For InSe (P6_3/mmc), we want the biaxial strain in the (0001) plane at which its maximum zone-centre phonon frequency without LO shift equals 230 cm⁻¹ within 1 cm⁻¹. Runs with PBE+D3 in SIESTA 5.4.2 settle this. The settings available for the runs were -0.8, 0, +0.8 and +1.6 %, and no others.

Our first run is at 0 %, and it comes out at 227 cm⁻¹.

This is too low, but a single point does not show the direction, so we make a second run at +0.8 %. The result is 224 cm⁻¹.

From the last two runs, a linear estimate gives about -0.80 %. We take the nearest available setting, -0.8 %, and obtain 230 cm⁻¹.

The result is within the tolerance, so the search is complete after three runs in total.